**Y (hcp): finding the share of Y replaced by Hf that gives the wanted mean nearest-neighbour distance**

At which share of Y replaced by Hf does the mean nearest-neighbour distance of Y (hcp) come to 3.144 Å, within 0.002 Å? We run PBEsol calculations in GPAW to find out. We restrict the search to 0, 25, 50, 75 and 100 %, since the setup allows runs at these settings only.

At 100 %, the first calculation yields 3.099 Å. Because the first run starts at the end of the available range and falls short of the target, the search continues only on the remaining side. Setting 75 % follows and yields 3.138 Å. We keep the direction and extend the step to 25 %. The result is 3.293 Å. Since the target falls between the values at 25 % and 75 %, the next run is at 50 %. It yields 3.144 Å. The result matches 3.144 Å within the tolerance, and the search stops after four runs.